The biaxial strain in the (001) plane at which Ca3WO6 (P2_1/c) reaches a target band gap

Target: a band gap of 5.01 eV for Ca3WO6 (P2_1/c), within 0.01 eV, reached by adjusting the biaxial strain in the (001) plane. Method: HSE06@PBE, in GPAW 26.7.0. Structural relaxation was not part of these runs. It had been done before, with PBE. We can perform runs at -0.8, 0, +0.8 and +1.6 %, but at no other settings.

The first run, at 0 %, gives 4.98 eV. Since the result is too low and the direction of change is not yet known, a second setting, +1.6 %, is tested. It gives 4.90 eV.

A linear estimate from the last two points puts the target near −0.60 %, so the run is made at −0.8 %, the closest setting available, and gives 5.01 eV. This meets the target of 5.01 eV: at −0.8 % the value is 5.01 eV. The search took three runs.